Among 12 crystals of four elements, we look for one with an effective electron mass of 0.428 mₑ, within 0.070 mₑ. We calculate candidates one by one with WC in GPAW. Before these calculations, we relax the crystal structures with PBE.

We already know the minimum direct gap of each candidate from previous calculations. The values are as follows.

| candidate | structure | minimum direct gap (eV) |
|---|---|---|
| YGa2B3N6 | P3m1 | 1.12 |
| NaLiIr2O4 | P2/m | 1.37 |
| Al2GaInS6 | R3 | 1.48 |
| HfAl2GeO6 | P4/mmm | 2.41 |
| ZnCd4HgS6 | Cm | 0.65 |
| KV2SbO8 | R-3 | 2.54 |
| In2GeSnO7 | Cm | 1.43 |
| AlGaBSb3 | C222_1 | 0.46 |
| AlGaBAs3 | C222_1 | 1.07 |
| Sc2AlGaO6 | Cm | 3.58 |
| AlGaSbP | I2_12_12_1 | 0.35 |
| MgCd2Se2S | Imm2 | 1.03 |

Earlier results for crystals of four elements show that those with a larger minimum direct gap mostly have a larger effective electron mass. We use this to guide the choice. The first candidate is In2GeSnO7. It gives 0.204 mₑ. The result falls short, so we pick HfAl2GeO6, whose minimum direct gap is larger at 2.41 eV. We obtain 0.419 mₑ. With this crystal the search is complete after two runs, since it is the one we are looking for.